The question is this. At what biaxial strain in the (001) plane does the mean nearest-neighbour distance of PbTiO3 (P4mm) reach 2.029 Å, within 0.001 Å? We answer it with optB88-vdW calculations in VASP 6.6.1. Only a fixed set of settings is allowed: 0, +1, +2 and +3 %.

A first calculation at 0 % gives 2.009 Å. The result so far is too low. Physics gives a guide here: stretching a crystal usually moves its atoms apart. Following it, we choose +1 % and obtain 2.019 Å.

Fit a straight line to the last two points. It meets the target at about +2.0 %. So the next run is at +2 %, the nearest setting, and gives 2.029 Å. The result falls within the tolerance. No further runs are needed.